## Finding the pressure that gives Al2Ni2CuPt (P-4m2) the wanted density

I looked for the pressure at which Al2Ni2CuPt (P-4m2) has a density of 8.41 g/cm³, within 0.09 g/cm³. The runs used PET-OMat-S in UPET. We can only run it at 0, 5, 10 and 20 GPa.

At 10 GPa, the result was 8.25 g/cm³.
So far the value is too low. Since pressure raises the density, the next setting should be 20 GPa. It gives 8.72 g/cm³.
I could not reach 8.41 g/cm³. The neighbouring settings 10 GPa and 20 GPa bracket it, but both results are outside the tolerance. 10 GPa is closest, with 8.25 g/cm³. A straight line between them crosses the target near 13.4 GPa.